## Thickness of a film with (11-20) faces as a handle on the band gap of Hg2TeSe (R3m)

At which thickness of a film with (11-20) faces does the band gap of Hg2TeSe (R3m) reach 0.9 eV, to within 0.1 eV? We answer this with HSEsol calculations in VASP. We took the structures as relaxed with PBEsol and did not relax them again. The set of possible settings is limited to 4.5, 6.7, 9 and 11.2 Å.

At 6.7 Å, the first result is 1.3 eV. The result lies too high. A single run shows no direction, so we add one at 11.2 Å, giving 0.9 eV. That is within the tolerance, which ends the search after two runs.